### Search over share of Al replaced by B for a given transverse speed of sound of Al6P5N (P31m)

This section determines, by PET-MAD-S 1.6 calculations in UPET 0.3.1, the share of Al replaced by B that brings the transverse speed of sound of Al6P5N (P31m) to 5.378 km/s with a tolerance of 0.100 km/s. It should be borne in mind that the workflow permits runs at 0, 33.3, 66.7, 83.3 and 100 % alone.

The search begins at 100 %, where the value is 7.570 km/s. Next is 83.3 %, which gives 6.737 km/s. It was chosen because the first run, at an extreme of the range, gave a value above the target, so only one side of the range was left to search. On a linear estimate from the two most recent runs, the target lies near 56 %. A run at 66.7 %, the nearest available setting, gives 6.278 km/s. The last two points, joined by a straight line, meet the target at around 34 %. Taking the nearest available setting, 33.3 %, the result is 5.311 km/s. This falls within tolerance, so the search is complete after four runs.